Question: at which biaxial strain in the (001) plane does the band gap of SiGeSn2O8 (Pm) reach 1.29 eV, within 0.04 eV? Calculations with PBEsol in VASP are used to answer it. The available settings are restricted to -3, -1.5, 0, +1.5 and +3 %.

The search starts at 0 %, which gives 1.48 eV. The result exceeds the target, and one run gives no direction. The second run, at −3 %, yields 1.91 eV.

Fitting a straight line to the last two results puts the target near +1.3 %. The run is made at +1.5 %, the nearest available setting, and gives 1.31 eV. With this result inside the tolerance of the target, the search is complete.

The table below lists all runs described above in the order in which they were carried out.

| strain (%) | band gap (eV) |
|---|---|
| 0 | 1.48 |
| −3 | 1.91 |
| 1.5 | 1.31 |